# Screening crystals that contain titanium for a target density of states near the Fermi level

Task: among 10 crystals that contain titanium, find one with a density of states near the Fermi level of 0.944 states/eV per atom, within 0.030 states/eV per atom. Method: r2SCAN. Program: VASP 6.6.1. One candidate per run.

Table: volume per atom for each candidate, from earlier calculations.

```
candidate   structure  volume per atom (Å³)
TiNbCN          P-6m2                  12.2
TiTaPb2O6       Fm-3m                  12.8
ZrTi3N4         Pm-3m                  10.3
Hf2Ti3C2N3        R3m                  10.7
TiCr3N4         Pm-3m                   9.2
ZrTiVSi3         Amm2                  15.5
TiNbAlC         P-3m1                  14.2
LaTiAl2O6       P-3m1                  11.6
TiTaWMo          Pmmn                  16.4
Ti2Rh          I4/mcm                  16.5
```

Guide for the search: in earlier results for crystals that contain titanium, the density of states near the Fermi level is mostly higher where the volume per atom is larger.

Start with TiTaPb2O6. The run gives 0.298 states/eV per atom. This is too low. The next choice is TiTaWMo, whose volume per atom is larger, at 16.4 Å³. It gives 0.962 states/eV per atom. It matches 0.944 states/eV per atom within the tolerance. The search ends with this crystal.